Among 13 crystals that contain gallium, we seek a density of 6.70 g/cm³, allowing a deviation of 0.08 g/cm³. Calculations with PBE in the unnamed code proceed one candidate at a time.

Each candidate comes with a known mean atomic mass, listed here.

```
candidate,mean atomic mass (u)
GaB (rock salt),40.3
GaW2 (I4/mmm),145.8
Ga2Cl (antifluorite),58.3
ZrGa3Ag (Pm-3m),81.7
Ga4As3N (P4/mmm),64.7
GaGeO4 (P-6m2),34.4
GaAs2 (P4/mmm),73.2
GaSb4 (I4/mmm),111.4
GaAs2 (P-6m2),73.2
GaN (WC type),41.9
Al2Ga3Sb3 (R-3m),78.6
AlGa3Sb2 (P-4m2),79.9
GaSb (CsCl type),95.7
```

Earlier calculations on crystals that contain gallium reveal a trend: the crystals with a higher mean atomic mass mostly show a higher density as well. The search follows this trend.

We begin with GaB, which gives 5.53 g/cm³. The value lies below the target. We therefore choose Ga2Cl, with a higher mean atomic mass of 58.3 u, and obtain 3.27 g/cm³. The result for Ga2Cl moves away from the target, against the rule of thumb, so the mean atomic mass is not all that counts. We continue the search. We are below the target and move to GaSb, whose mean atomic mass of 95.7 u is higher. This gives 6.75 g/cm³. This crystal matches the target 6.70 g/cm³ and ends the search after three runs.